Finding the pressure that gives BaSrO2 (P4/mmm) a chosen lattice parameter c

The question here is which pressure sets the lattice parameter c of BaSrO2 (P4/mmm) to 5.1958 Å, within 0.0100 Å, and we answer it with rigid-ion Morse calculations in LAMMPS 22 Jul 2025. Calculations are possible at 0, 3, 6 and 12 GPa and at no intermediate or further settings.

We start at 0 GPa and obtain 5.3394 Å. The current result is too high. It is known that pressure usually shortens the lattice parameters. The search accordingly steps to 3 GPa, where the value becomes 5.2643 Å.

From a linear estimate through the last two runs, the target lies at about 5.7 GPa. The closest setting we can use is 6 GPa, which gives 5.2025 Å. With this value inside the tolerance, no further run is needed.